The question is at which pressure the Young's modulus of BaSnO3 (cubic perovskite) reaches 271.30 GPa, within 4.00 GPa. I answered it with PET-OMAD-S calculations in UPET 0.3.1. Keep in mind that runs are only possible at 0, 5, 10 and 20 GPa, so the answer has to be one of those settings.

First run: 20 GPa, giving 324.60 GPa. Since the first run used an extreme setting and its value was too high, the search can only move one way from there. The next run, with 5 GPa, gave 260.00 GPa. The target lies between the results at 5 GPa and 20 GPa, so the next run is at 10 GPa, in between. It gives 279.42 GPa. The target of 271.30 GPa falls between the results for 5 GPa and 10 GPa, two neighbouring settings, yet neither one is close enough. 10 GPa comes nearest at 279.42 GPa. Interpolating linearly between them puts the target at roughly 7.9 GPa.